The objective is a minimum direct gap of 2.050 eV for Al5GaAs3P3 (P3m1), to within 0.010 eV, by adjusting the pressure. Each run is an r2SCAN calculation in the unnamed plane-wave code. Calculations are available only at the following settings: 0, 1, 2 and 4 GPa.

A first calculation at 0 GPa yields 1.996 eV. The opening run was placed at the end of the range and returned a value below the target. This leaves candidate settings on one side only. The run at 2 GPa follows and yields 2.100 eV.

Drawing a straight line through the two most recent results gives an estimate of about 1.0 GPa. At 1 GPa, the nearest setting available, the value is 2.049 eV. The result is close enough to the target, and the search stops after three runs.